Which of 10 crystals that contain aluminium has a minimum direct gap of 1.8 eV, within 0.1 eV? We calculate the minimum direct gap for one candidate at a time, with PBE+D2 in Quantum ESPRESSO. We take the structures as relaxed with PBE. We already know the mean atomic mass for each candidate:

| candidate | mean atomic mass (u) |
|---|---|
| AlGaIn2N4 (Cm) | 47.80 |
| YAl2In3N6 (Cm) | 47.61 |
| Al2Ga3Sb2As3 (I-4m2) | 73.14 |
| Zn3AlInO6 (R3m) | 39.45 |
| Al4AsP3 (Amm2) | 34.47 |
| Al2AsP (P3m1) | 39.96 |
| ScAlMgO4 (R3m) | 22.89 |
| Sc5Al3N8 (Pm) | 26.11 |
| Al2GaInO6 (R3) | 33.45 |
| Al2GaInN4 (P-42m) | 36.82 |

Among crystals that contain aluminium, a higher mean atomic mass mostly goes with a smaller minimum direct gap, as earlier results show. This guides our next pick.

The first candidate is Zn3AlInO6. Its minimum direct gap comes out as 1.3 eV. We need a higher value, so we move to a lower mean atomic mass. Al2GaInO6 has 33.45 u and gives 2.9 eV. We draw a straight line through the last two points. It predicts the target near a mean atomic mass of 37.58 u. The closest remaining candidate is Al2GaInN4 (36.82 u). Its result is 1.8 eV. This is the crystal we are looking for, so the search ends.